### Search for a target band gap among crystals of two elements

Which of 12 crystals of two elements has a band gap of 3.962 eV, within 0.200 eV? To answer this, the band gap is calculated for one candidate at a time with PBEsol+D3(BJ) in Quantum ESPRESSO. Structural relaxation preceded the calculations and was carried out with PBEsol.

For all candidates, the mean atomic mass is known already, as listed here.

| candidate | mean atomic mass (u) |
|---|---|
| CdS (zinc blende) | 72.23 |
| SiO2 (rutile) | 20.03 |
| SiO2 (C222_1) | 20.03 |
| InTe (Pnnm) | 121.21 |
| LiIn2 (CdI2 type) | 78.86 |
| ZnS (zinc blende) | 48.72 |
| Si3N4 (P6_3/m) | 20.04 |
| Mg2Sn (antifluorite) | 55.77 |
| LiCu2 (CdI2 type) | 44.68 |
| Na2Se (antifluorite) | 41.65 |
| LiAg2 (CdI2 type) | 74.23 |
| SiO2 (P3_121) | 20.03 |

Among crystals of two elements, a higher mean atomic mass has mostly gone with a smaller band gap in earlier results. The choice of candidate follows this.

For the first candidate, SiO2 (P3_121), the band gap comes out as 5.724 eV. Too high a result leads to LiCu2, a candidate with a higher mean atomic mass (44.68 u). The calculation gives 0.000 eV. A linear estimate puts the target at a mean atomic mass of about 27.62 u. Of the remaining crystals, Si3N4 is nearest, at 20.04 u, and it yields 4.176 eV. Since the result exceeds the target, the next candidate is Na2Se, with a higher mean atomic mass of 41.65 u. Its result is 2.007 eV. The search ended without a match. Based on the results gathered and the rule that guided the search, the wanted crystal was expected to have a mean atomic mass between 20.04 u and 41.65 u, yet none of the untried candidates fell within that range. The closest result was that of Si3N4, at 4.176 eV.